## A wanted maximum zone-centre vibration frequency for YNiBi (half-Heusler), reached by changing the share of Y replaced by Sc

Goal: the share of Y replaced by Sc at which the maximum zone-centre vibration frequency of YNiBi (half-Heusler) reaches 195 cm⁻¹, within 3 cm⁻¹. Calculations use PBEsol in VASP. The available settings are 0, 25, 50, 75 and 100 %. No others can be run.

Starting point: 100 %. Result: 230 cm⁻¹. Run one was at an extreme setting. The value was above the target. Only one direction is left to search. 50 % was tried next. Result: 213 cm⁻¹. Not far enough yet. Going on to 25 % gives 202 cm⁻¹. Drawing a straight line through the two latest runs points to about 9 %. So the next run is at 0 %, which gives 186 cm⁻¹. The target of 195 cm⁻¹ is not met by any setting. It lies between the results for 0 % and 25 %. Both miss the tolerance. 25 % gives the closest value, 202 cm⁻¹. Interpolation suggests about 14 %.